Crystals of four elements with a desired elastic constant C44

Using SevenNet 0.13.0 with SevenNet-0, we screen 11 crystals of four elements one by one for an elastic constant C44 of 59.8 GPa within 2.0 GPa.

Earlier calculations give the mean nearest-neighbour distance of each candidate:

```
candidate   structure  mean nearest-neighbour distance (Å)
SrGeTeSe6        P312                                 2.64
AlGaCu2O4       P-3m1                                 1.90
Cd6Te3SeS2       P31m                                 2.67
Mg2ZrSiO6          R3                                 1.90
TiCr2MoC2        P4mm                                 1.96
Mg2Sc3GaO8       R-3m                                 2.04
SiGeSnPb        P-4m2                                 2.68
LaYTi2S6        Fm-3m                                 2.49
Sn2PbTe2Se       P3m1                                 3.13
Zr2HfTiSe8      P-4m2                                 2.73
BaLaCu2O6      P4/mmm                                 2.12
```

For crystals of four elements, earlier results link a larger mean nearest-neighbour distance mostly to a lower elastic constant C44. This guides the selection.

SrGeTeSe6 is tried first, with an elastic constant C44 of 5.5 GPa. Since the value lies below the target, we turn to Mg2ZrSiO6, whose mean nearest-neighbour distance is smaller at 1.90 Å. It gives 69.8 GPa. Joining the last two results by a straight line gives a mean nearest-neighbour distance of about 2.02 Å for the target. Mg2Sc3GaO8, with 2.04 Å, is nearest and gives 58.8 GPa. The search stops here: this is the crystal sought.